## Which strain along [010] under uniaxial stress gives the wanted volume per atom for W2Mo2SeS7 (Pm)

Target: a volume per atom of 16.61 Å³ for W2Mo2SeS7 (Pm), within 0.02 Å³. The setting to vary is the strain along [010] under uniaxial stress. All runs use PET-OMAD-S+D3(BJ) in UPET. Settings are fixed in advance. They are -3, -2, -1 and 0 %, and runs are possible at these only.

The search starts at -2 %. The result is 16.51 Å³. The value so far is too low. It is known that stretching a crystal usually gives it more volume. The next setting is therefore -1 %. It gives 16.61 Å³. That is close enough to 16.61 Å³. No further runs are needed.